Problem: determine the share of W replaced by V that gives WS2 (R3m) a lattice parameter c of 17.646 Å ± 0.020 Å. Method: PBE+D3(BJ), as run in VASP. Only the settings 0, 8.33, 14.29 and 25 % can be computed.

A first calculation at 14.29 % gives 17.736 Å.

The target is lower than this. A second run, at 25 %, is needed to see in which direction to proceed, and it gives 17.658 Å.

The target is reached within the tolerance after two runs, and the search ends here.